We are given 8 crystals of space group I-4m2 that contain nitrogen and wish to find one whose band gap lies within 0.09 eV of 3.55 eV. The band gap is computed for a single candidate at a time, with LAK in VASP 6.6.1. We begin with the volume per atom of each candidate, known from previous calculations and set out below.

<table>
<tr><th>candidate</th><th>volume per atom (Å³)</th></tr>
<tr><td>Ga4InN5</td><td>12.59</td></tr>
<tr><td>Ga2InB2N5</td><td>9.91</td></tr>
<tr><td>Al5As2N3</td><td>14.65</td></tr>
<tr><td>Lu2ScInN4</td><td>13.10</td></tr>
<tr><td>In5Sb3N2</td><td>27.54</td></tr>
<tr><td>Y2ScInN4</td><td>13.77</td></tr>
<tr><td>AlIn2Sb2N</td><td>26.99</td></tr>
<tr><td>Ga3B2N5</td><td>9.23</td></tr>
</table>

For crystals of space group I-4m2 that contain nitrogen, earlier results indicate that the band gap is mostly smaller where the volume per atom is larger. We let this steer the search. The search opens with Al5As2N3, which gives 0.00 eV. The result is below the target. The next candidate should have a smaller volume per atom, and Ga3B2N5, at 9.23 Å³, gives 3.57 eV. This crystal is therefore the one we wanted, found after two runs.